Of 9 gold-doped crystals, I want the one whose change in volume per atom is 3.70 %, within 0.10 %. Calculations with r2SCAN in VASP are done for one candidate at a time.

For each candidate, the table below lists the distance to the site's neighbours from earlier calculations.

```
candidate  crystal structure                      defect  mean distance to neighbours (Å)
Ba6Ni5O15                R32  Au-doped, cell of 26 atoms                             2.02
SrCu2As2              I4/mmm  Au-doped, cell of 25 atoms                             2.63
NiSi                    Pmmn  Au-doped, cell of 32 atoms                             2.59
Mg3ZnO4                 P3m1  Au-doped, cell of 32 atoms                             2.22
ZnSnSb2                I-42d  Au-doped, cell of 32 atoms                             2.66
ScAg               CsCl type  Au-doped, cell of 32 atoms                             2.93
CdAs2                 I4_122  Au-doped, cell of 24 atoms                             2.61
SrIr2            cubic Laves  Au-doped, cell of 24 atoms                             2.82
TiPt3               P6_3/mmc  Au-doped, cell of 32 atoms                             2.80
```

Among gold-doped crystals, the distance to the site's neighbours and the change in volume per atom have mostly moved in opposite directions in earlier results: where the distance to the site's neighbours is larger, the change in volume per atom is usually smaller. The search uses this as a guide.

The calculation for Au-doped CdAs2, the first candidate, gives -0.97 %. The value falls short, so I move to Au-doped Ba6Ni5O15, where the distance to the site's neighbours is smaller (2.02 Å). It gives 3.71 %. This is the crystal that was looked for, so the search ends here.